Tuning the volume per atom of Ga3In2As5 (I-4m2) by strain along [110] under uniaxial stress

We looked for the strain along [110] under uniaxial stress at which Ga3In2As5 (I-4m2) has a volume per atom of 26.19 Å³, to within 0.01 Å³, using MACE-MPA-0 in MACE. Only the settings 0, +0.75, +1.5 and +2.25 % were available for the runs.

At 0 %, the first calculation gave 26.14 Å³.

Because stretching a crystal usually gives it more volume and the last result was too low, the next setting followed directly: +1.5 %. Its run gave 26.23 Å³.

The last two runs, joined by a straight line, pointed to about +0.83 %. The next run was at +0.75 %, the nearest available setting, and gave 26.19 Å³.

With that, the target was met and the search was closed.